Of 16 crystals of four elements, I want the one whose formation energy is -1.918 eV/atom, within 0.100 eV/atom. Calculations with LDA in VASP are done for one candidate at a time. For all candidates the mean atomic mass is known in advance:

```
candidate	mean atomic mass (u)
TiPbSeO2 (P4/mmm)	73
Hf2TiSe3S3 (P3m1)	82
CaY4CdSe8 (F-43m)	81
YSc2InO6 (R3)	39
AlGa4Bi3P2 (R3m)	99
NbWSi2Ge2 (Amm2)	80
Mg4CdNiO6 (P2/m)	30
Lu6AlGaO12 (R-3)	67
Li2SiGeO5 (Cc)	22
CsKHI (P4mm)	75
MgCd2HgSe4 (I-42m)	96
Al2In2PN3 (Pmm2)	45
AgPtW3Mo3 (Pmmm)	143
BaCaTi2O6 (Pm)	37
Sr2Cu3Cl2O4 (I4/mmm)	46
YAuS2O8 (Amm2)	40
```

The choice is guided by earlier results for crystals of four elements. In these, crystals with a higher mean atomic mass mostly also have a higher formation energy.

The calculation for BaCaTi2O6, the first candidate, gives -3.518 eV/atom. Too low, so I pick NbWSi2Ge2, whose mean atomic mass is higher at 80 u. Its result is -0.327 eV/atom. A linear estimate from the last two results gives a mean atomic mass of about 59 u. The closest remaining candidate is Lu6AlGaO12 (67 u). Its result is -3.672 eV/atom. The value falls short, so I move to CsKHI, where the mean atomic mass is higher (75 u). It gives -0.973 eV/atom. The last two results, on a straight line, call for a mean atomic mass near 72 u. TiPbSeO2 comes closest with 73 u and gives -1.824 eV/atom. With this, the crystal that meets the target of -1.918 eV/atom is found, and the search ends.